The question here is at which biaxial strain in the (0001) plane the mean nearest-neighbour distance of K2RuBr3Cl3 (R3m) reaches 2.664 Å, to within 0.001 Å. We answer it with PBE calculations in VASP. Keep in mind that the search is limited to the settings 0, +1, +2 and +3 %, because runs can only be carried out at these.

The first run, at 0 %, gives 2.674 Å. We started at the edge of the range of settings. That result was too high, which left only the settings on one side as candidates. Of these, +1 % came next, with a result of 2.671 Å. Assuming the result changes linearly through the last two runs, the target lies at about +3.3 %. Using the nearest possible setting, +3 %, we obtain 2.664 Å. This meets the target within the tolerance, and the search stops here. All together, three runs were made.

All runs mentioned so far appear below, listed in the order they were made.

```
strain (%)  mean nearest-neighbour distance (Å)
0                                         2.674
1                                         2.671
3                                         2.664
```